Calculations with PBE in Quantum ESPRESSO were used to find at which biaxial strain in the (0001) plane the mean nearest-neighbour distance of Hf2Ti2CN3 (R3m) came to 2.205 Å, within 0.002 Å. No runs were possible at settings other than -1, 0, +1 and +2 %.

At 0 %, the first result was 2.199 Å.

At this point the result was too low. It is known that stretching a crystal usually moves its atoms apart, so the search moved to +2 %. This gave 2.220 Å.

A linear estimate from the last two runs put the target at about +0.6 %, so the next run was at +1 %, the closest setting available. It gave 2.209 Å.

Between the adjacent settings 0 % and +1 %, the result passed through 2.205 Å without either value landing within the tolerance. The recorded best was +1 %, with 2.209 Å. On a straight line between the two results, the target would be reached at about +0.6 %.

Every run mentioned above appears in the table below, in the order it was made.

| strain (%) | mean nearest-neighbour distance (Å) |
|---|---|
| 0 | 2.199 |
| 2 | 2.220 |
| 1 | 2.209 |